Strain along [001] under uniaxial stress required for a given mean nearest-neighbour distance in AgPt3 (Cmmm)

The search determines the strain along [001] under uniaxial stress at which the mean nearest-neighbour distance of AgPt3 (Cmmm) reaches 2.774 Å to within 0.002 Å, using PET-OMat-S calculations in UPET 0.3.1. The computed data cover only the settings -1.5, -1, -0.5 and 0 %.

A first calculation at 0 % yields 2.788 Å. With the current value too high, the search moves to -0.5 %, because stretching a crystal usually moves its atoms apart. This setting gives 2.774 Å. This meets the target within the tolerance and concludes the search.